Which of the crystals that contain cadmium has the wanted volume per atom

Using VASP 6.6.1 with r2SCAN, the volume per atom is calculated for one of 11 crystals that contain cadmium after another, until one comes within 0.600 Å³ of 19.156 Å³.

The mean atomic mass of each candidate is already known and listed below.

```
candidate,structure,mean atomic mass (u)
GaCd3N,Pm-3m,84
Mg3CdSe4,Cm,63
Cd12TeSeS10,P1,78
Mg2Zn5CdO8,Cm,38
Mg2ZnCdO4,Pmm2,36
Be4CdS5,R3m,31
ZnCdSi2As4,I-4,67
Mg2ZnCdSe2S2,C2/m,56
Zn7CdO8,P3m1,44
Cd3Hg3SeS5,P3m1,98
CdCN2,R-3m,38
```

Earlier results for crystals that contain cadmium show that those with a higher mean atomic mass mostly have a larger volume per atom, which helps guide the choice.

A first calculation for Mg2ZnCdO4 yields a volume per atom of 10.481 Å³. That is too low, so the next candidate has a higher mean atomic mass: ZnCdSi2As4, with 67 u. It gives 22.708 Å³. A straight line through the last two results puts the target at a mean atomic mass of about 58 u. Of the candidates left, Mg2ZnCdSe2S2 comes nearest, at 56 u, and gives 19.414 Å³. This crystal is within the tolerance, and the search is complete.